Matching a required change in volume per atom within lead-doped crystals

Among 11 lead-doped crystals, we look for one whose change in volume per atom equals 0.428 % within 0.100 %. CP2K calculates the change in volume per atom at the PBEsol level for one candidate at a time. Earlier calculations give the distance to the site's neighbours of each candidate, as listed below.

```
candidate   crystal structure                                                                defect  mean distance to neighbours (Å)
GaInTe2                I4/mcm                                            Pb-doped, cell of 32 atoms                             3.49
ZrO2                   P2_1/c                                            Pb-doped, cell of 24 atoms                             2.25
SrF2                   I4/mmm  Pb-doped, −2.25% biaxial strain in the (001) plane, cell of 24 atoms                             2.53
AlGaIn2Sb4               Pmm2                                            Pb-doped, cell of 32 atoms                             2.97
K2Sb4S7                  C2/c                                            Pb-doped, cell of 26 atoms                             2.85
Ba4Bi3                  I-43d                                            Pb-doped, cell of 28 atoms                             3.80
CaNiH3       cubic perovskite                                            Pb-doped, cell of 40 atoms                             2.61
GaSb              zinc blende                                            Pb-doped, cell of 32 atoms                             2.95
SnSe                rock salt                                            Pb-doped, cell of 32 atoms                             3.05
Ba2NaLiH6               Fm-3m                                            Pb-doped, cell of 40 atoms                             2.27
InMo3Te3               P6_3/m                                            Pb-doped, cell of 28 atoms                             3.50
```

The choice draws on earlier results for lead-doped crystals: where the distance to the site's neighbours is larger, the change in volume per atom is mostly smaller.

We start with Pb-doped InMo3Te3, which gives -0.470 %. The value undershoots, so we select Pb-doped SnSe, whose distance to the site's neighbours of 3.05 Å is smaller. This gives 0.487 %. This crystal meets the target of 0.428 %, so the search ends after two runs.